Calculations with PBE in Quantum ESPRESSO were used to find the biaxial strain in the (001) plane at which GaAs (zinc blende) has a strain normal to the plane of 0.6 %, within 0.1 %. Only the settings -1.5, -0.75, +0.75 and +1.5 % can be computed.

The starting point was -1.5 %, which gave 1.3 %. So far the result is too high. It is known that a crystal that is stretched in a plane usually gets thinner across it. The search therefore moves to -0.75 %. There the value is 0.6 %. This lies within the tolerance of the target value. No further runs are needed.